We determine at what pressure the lattice parameter a of Li2TaNbO6 (R3) comes to 5.109 Å within a tolerance of 0.005 Å. The calculations are carried out with PBEsol in VASP 6.6.1. Only the settings 0, 2, 4, 6 and 8 GPa are admissible in the runs, which means that the search proceeds over these values alone.

At 0 GPa, the starting point of the search, the result is 5.138 Å. As the current result is too high and pressure usually shortens the lattice parameters, the search continues on the side this indicates, with 4 GPa. That run gives 5.080 Å. A straight line through the last two runs reaches the target at about 2.0 GPa. The nearest available setting is 2 GPa, and there the calculation gives 5.108 Å. Since this falls inside the tolerance, the search ends, after three runs in total.